The task is to find the pressure that brings the lattice parameter a of PdTe2 (Pa-3) to 6.5759 Å, within 0.0060 Å. Each run is a MACE-MPA-0 calculation in MACE. Only the settings 0, 1, 2, 3 and 4 GPa are open to us.

First run: at 0 GPa, the result is 6.7001 Å. At this point the value is too high. A known fact helps here: pressure usually shortens the lattice parameters. It points the search toward 2 GPa. The value for 2 GPa is 6.6299 Å. By a linear estimate, the target lies at about 3.5 GPa. The nearest setting available is 4 GPa, which yields 6.5735 Å. The result is close enough to 6.5759 Å. The search is complete after three runs.

All runs so far are collected below in the order in which they were carried out.

| pressure (GPa) | a (Å) |
|---|---|
| 0 | 6.7001 |
| 2 | 6.6299 |
| 4 | 6.5735 |